Looking through crystals that contain boron for a target transverse speed of sound

Which of 13 crystals that contain boron has a transverse speed of sound of 4.48 km/s, within 0.20 km/s? We calculate the transverse speed of sound with PET-MAD-S 1.6 in UPET 0.3.1, one candidate at a time. Earlier calculations give the mean nearest-neighbour distance for every candidate, as shown in the following table.

```
candidate,mean nearest-neighbour distance (Å)
BN (wurtzite),1.5607
B3SbP2 (Imm2),2.0042
B3P2N (P3m1),1.7733
Al2InB3N6 (P31m),1.6654
GaWB (Cmcm),2.1677
Al5BP2N4 (P3m1),1.8931
AlB3AsP3 (P3m1),2.0345
InB5Sb4As2 (P3m1),2.2179
InBP2 (P3m1),2.1305
MoB2 (P6_3/mmc),1.9377
B4SbAsP2 (Pmm2),2.0316
ZrTaB2 (R-3m),2.3498
B2PN (P-4m2),1.7450
```

The choice of candidate is guided by earlier results for crystals that contain boron, in which a larger mean nearest-neighbour distance mostly came with a lower transverse speed of sound. For B3SbP2, the first candidate, the calculated transverse speed of sound is 5.34 km/s. The value lies above the target. We therefore choose a crystal with a larger mean nearest-neighbour distance, namely InBP2 (2.1305 Å), which gives 3.36 km/s. The linear estimate from the last two results is a mean nearest-neighbour distance of about 2.0591 Å. The closest remaining candidate is AlB3AsP3, with 2.0345 Å, and it yields 5.29 km/s. After three runs, the search ends without a match. From the results so far and the rule that guided the search, the crystal we are looking for should have a mean nearest-neighbour distance between 2.0345 Å and 2.1305 Å. However, none of the untried candidates falls in that range. The closest result was that of AlB3AsP3, at 5.29 km/s.